This search covers 15 crystals that contain mercury. It looks for a mean nearest-neighbour distance of 2.410 Å, within 0.010 Å. Each run is a PET-OMAD-S+D3(BJ) calculation in UPET for a single candidate.

The following table gives each candidate with its mean atomic mass, known beforehand.

```
candidate,structure,mean atomic mass (u)
ZnHgSeS,R3m,94.25
Hg3TeS2,P3m1,132.25
Hg3Te2Se,P3m1,155.99
Mg2Cd3Hg3Se8,P222,101.21
Zn3Cd2HgTe3Se3,P31m,103.44
ZnHgSe2,P6_3mc,105.98
ZnCd2HgS4,P3m1,77.38
ZnBeHgS3,P3m1,61.86
MgCdHgS3,P3m1,72.25
ZnCdHgTe3,Imm2,126.86
Hg2TeS,P-4m2,140.21
ZnCd3HgTe5,Cm,124.12
Zn3Hg2Te5,I-4m2,123.53
Cd4Hg2SeS5,P3m1,90.84
MgZnHgS3,P3m1,64.41
```

Among crystals that contain mercury, a higher mean atomic mass mostly goes with a larger mean nearest-neighbour distance. Earlier results show this. The search uses it as a guide.

1. Hg3Te2Se is calculated first. It gives 2.715 Å.
2. Since the value is too high, Cd4Hg2SeS5 follows. Its mean atomic mass of 90.84 u is lower. The calculation gives 2.512 Å.
3. Too high. The next pick is MgCdHgS3, whose mean atomic mass is lower, at 72.25 u. It gives 2.463 Å.
4. The value lies above the target. So the next candidate should have a lower mean atomic mass. ZnBeHgS3 is chosen, at 61.86 u. Its result is 2.211 Å.
5. The last two results define a straight line. It reaches the target near a mean atomic mass of 70.06 u. MgZnHgS3 is the nearest candidate left, at 64.41 u. It gives 2.374 Å.

After five runs, the search is closed without a result. By the guiding rule and the values obtained, the wanted crystal should have a mean atomic mass between 64.41 u and 72.25 u. No remaining candidate has a mean atomic mass in that range. The nearest value came from MgZnHgS3, at 2.374 Å.